Which pressure gives ScAl3N4 (Pm-3m) the wanted band gap

Calculations with PBE0 in the unnamed plane-wave code determine at which pressure the band gap of ScAl3N4 (Pm-3m) reaches 4.122 eV, to within 0.005 eV. The crystal structures were relaxed beforehand with PBE. Only the settings 0, 4, 8 and 12 GPa can be computed.

The first run, at 0 GPa, gives 4.165 eV.

Starting from an end of the range gave a value that was too high. All remaining settings lie on one side, and 4 GPa is next. The result is 4.139 eV.

A straight line through the last two runs reaches the target at about 6.6 GPa. The nearest available setting, 8 GPa, gives 4.112 eV.

The settings 4 GPa and 8 GPa are neighbours, and the target of 4.122 eV falls between their results. Neither is within tolerance. The best available is 8 GPa, with 4.112 eV. Interpolation between the two suggests about 6.5 GPa.